Control of band gap in BeO (wurtzite) by biaxial strain in the (0001) plane

This study identifies, by calculation, the biaxial strain in the (0001) plane required for the band gap of BeO (wurtzite) to equal 7.67 eV within 0.01 eV. All runs use PBEsol as implemented in VASP. Runs are available exclusively at -1.5, -1, -0.5 and 0 %, and no intermediate settings were examined.

A first run is performed at -0.5 % and gives 7.57 eV.

This falls short of the target, and a single run does not indicate the direction of change, so a second run is performed at -1 %, giving 7.62 eV.

A linear estimate from the two latest runs gives approximately -1.50 %. Running at the nearest available setting, -1.5 %, yields 7.68 eV.

This value meets the target within the tolerance, and no further calculations are required.